Going through indium-doped crystals that contain oxygen to match a change in volume per atom

We're looking through 12 indium-doped crystals that contain oxygen for a change in volume per atom of 0.96 %, with a tolerance of 0.10 %. The change in volume per atom of each candidate is calculated with PBEsol in VASP as we go. So we start from what earlier calculations give for the distance to the site's neighbours of each candidate:

```
candidate   crystal structure                                                                defect  mean distance to neighbours (Å)
Ti3NbO8                  Cmmm                                            In-doped, cell of 24 atoms                           2.1353
BaZrO3       cubic perovskite                                            In-doped, cell of 40 atoms                           2.1488
CaMgO2                   R-3m                                            In-doped, cell of 28 atoms                           2.3788
Ba2TaGaO6               Fm-3m                                            In-doped, cell of 40 atoms                           2.8195
NaLiGeTeO6                 R3                                            In-doped, cell of 40 atoms                           2.1415
Cd2GeSnO6                  R3                                            In-doped, cell of 40 atoms                           2.1223
SrCaTi2O6               I-42m                                            In-doped, cell of 40 atoms                           2.0988
SnO2                 P4_2/mnm                                            In-doped, cell of 24 atoms                           2.1421
Y2Si2O7                  C2/m                                            In-doped, cell of 33 atoms                           2.0096
PtRhO4                   Cmmm                                            In-doped, cell of 24 atoms                           2.0783
HfTiO4                  I-4m2                                            In-doped, cell of 30 atoms                           2.1483
SiGeO4                   Cmmm  In-doped, −2.25% biaxial strain in the (001) plane, cell of 24 atoms                           2.0219
```

So for indium-doped crystals that contain oxygen, earlier results say the distance to the site's neighbours and the change in volume per atom mostly move in opposite directions. A larger distance to the site's neighbours tends to mean a smaller change in volume per atom, and we pick on that basis.

1. We start with In-doped SrCaTi2O6, whose change in volume per atom comes out as 2.60 %.
2. The result exceeds the target, and the search turns to a larger distance to the site's neighbours. The choice is In-doped CaMgO2, at 2.3788 Å, which yields 0.96 %.

So the search is over, since this crystal is the one being looked for.